# Choice of the biaxial strain in the (110) plane for a wanted volume per atom in PbTiO3 (I4/m)

For PbTiO3 (I4/m), a volume per atom of 14.684 Å³ is wanted, within 0.030 Å³. The biaxial strain in the (110) plane that gives it is found from PBEsol calculations in VASP 6.6.1. Only the settings -1, 0, +1 and +2 % are available for runs.

The starting point is 0 %. There, 14.473 Å³ is found. +2 % is chosen next. The reason is that the current value is too low and stretching a crystal usually gives it more volume. The run at +2 % gives 14.859 Å³. From a linear estimate, the target is expected near +1.1 %. So +1 % is used, as the closest setting. The result is 14.665 Å³. The result is close enough to 14.684 Å³, and the search is complete.

A summary of every run is given in the following table, in the order of calculation.

```
strain (%)  volume per atom (Å³)
0                         14.473
2                         14.859
1                         14.665
```